# A density of states near the Fermi level to order: picking from crystals that contain niobium

Which of 13 crystals that contain niobium has a density of states near the Fermi level of 0.295 states/eV per atom, within 0.050 states/eV per atom? To find out, the density of states near the Fermi level is calculated with PBE in CP2K 2026.2, one candidate at a time.

Each candidate's volume per atom has been calculated before. The values are as follows.

| candidate | volume per atom (Å³) |
|---|---|
| TiNbSn2O6 (P4/mmm) | 13.0 |
| Hf3Nb3SnSb (R3) | 20.4 |
| HfNb3 (P2/m) | 19.1 |
| Ti3NbSi2Ge2 (Pmmm) | 15.8 |
| TiTa2NbRu4 (Cmmm) | 15.7 |
| TaNb2N3 (Cm) | 10.9 |
| NbW2 (Fmmm) | 16.7 |
| Ta2NbC3 (Immm) | 11.2 |
| NbWCN (Pm) | 11.7 |
| TaNbV3Mn (R3m) | 14.6 |
| Sr2TiNbO6 (I4/m) | 12.9 |
| Zr2NbVSi4 (Pmm2) | 16.5 |
| NbCo2 (cubic Laves) | 12.7 |

Among crystals that contain niobium, a larger volume per atom has mostly gone with a higher density of states near the Fermi level in earlier results, and the search uses this to pick candidates. First up is NbCo2, which gives 1.644 states/eV per atom. The result is too high. Aiming lower, we pick a candidate with a smaller volume per atom, namely TaNb2N3 with 10.9 Å³, and obtain 0.087 states/eV per atom. The last two results, taken along a straight line, suggest a volume per atom of about 11.1 Å³. Among the remaining candidates, Ta2NbC3 with 11.2 Å³ lies closest. Its result is 0.317 states/eV per atom. This is the crystal the search was looking for, found after three runs.